**Finding the biaxial strain in the (0001) plane that gives Ga3InSe3S (P3m1) the wanted effective hole mass**

We want to find the biaxial strain in the (0001) plane at which Ga3InSe3S (P3m1) has an effective hole mass of 0.22 mₑ, give or take 0.01 mₑ. To find it, we run LDA in CP2K. The structures weren't relaxed again. They had been relaxed with PBE+D3(BJ) before. Runs exist for -2.4, -1.2, 0 and +1.2 %. Those are the only settings we can pick from.

Our first setting is 0 %, and it gives 0.17 mₑ. The result is too low. To find out which direction helps, we make a second run at -1.2 %, which comes out at 0.22 mₑ. That meets the target of 0.22 mₑ within the tolerance. The search took two runs in total.